The task is to find the biaxial strain in the (0001) plane at which LaYAl2O6 (R32) has a strain normal to the plane of −0.60 %, within 0.10 %. The calculations are carried out with MACE-MPA-0 in MACE. Calculations can only be run at the following settings: -2.4, -1.2, +1.2 and +2.4 %.

A first run at +2.4 % yields −1.09 %. The value so far is too low. Since a crystal that is stretched in a plane usually gets thinner across it, the next setting should be −1.2 %, which gives 0.61 %. A straight line through the last two runs reaches the target at about +1.4 %. The nearest available setting is +1.2 %, which gives −0.57 %. This result is close enough to the target, so no further runs are needed.

For reference, all of the runs are collected in the following table in the order they were made.

| strain (%) | normal strain (%) |
|---|---|
| 2.4 | −1.09 |
| −1.2 | 0.61 |
| 1.2 | −0.57 |